For NbSbO5 (Cc), the biaxial strain in the (001) plane is varied until the density reaches 5.67 g/cm³ within 0.01 g/cm³. Each run is a PBE calculation in SIESTA. No values are stored for settings other than -2.4, -1.6, -0.8 and 0 %.

Starting at 0 % gives a value of 5.62 g/cm³.

So far the result is too low, and stretching a crystal usually lowers its density. This points to −0.8 % as the next setting. It gives 5.67 g/cm³. Since this lies within the tolerance of the target, no further runs are needed.